Using PET-OMat-S in UPET 0.3.1, I compute the Young's modulus of one candidate after another among 12 crystals of space group Amm2 until one is at 45 GPa to within 10 GPa. I collected the volume per atom of the candidates from earlier calculations:

| candidate | volume per atom (Å³) |
|---|---|
| Na6SbPTe8 | 31.55 |
| La2AuPt3Si4 | 19.29 |
| TaNb4C5 | 11.72 |
| Li4P3C2N | 20.77 |
| MgZnCd2Te4 | 34.12 |
| Fe4NiCu2Pt | 12.27 |
| FeCuBC | 8.47 |
| ZrTaNbN3 | 11.21 |
| TaW2MoP4 | 14.91 |
| Zr2HfTi5N4 | 13.78 |
| ZrHfTi2Si8 | 15.51 |
| SrTiZnNi2 | 18.84 |

I go by a trend among crystals of space group Amm2: a larger volume per atom usually comes with a lower Young's modulus.

The first candidate is Zr2HfTi5N4, and its Young's modulus comes out as 261 GPa. The result is above the target, so I picked Na6SbPTe8, with a larger volume per atom of 31.55 Å³. Result: 15 GPa. Too low. I moved to Li4P3C2N, whose volume per atom is smaller (20.77 Å³), and got 18 GPa. That falls short, so I went to a smaller volume per atom with SrTiZnNi2 (18.84 Å³): 54 GPa. That matches 45 GPa within tolerance, so I have my crystal.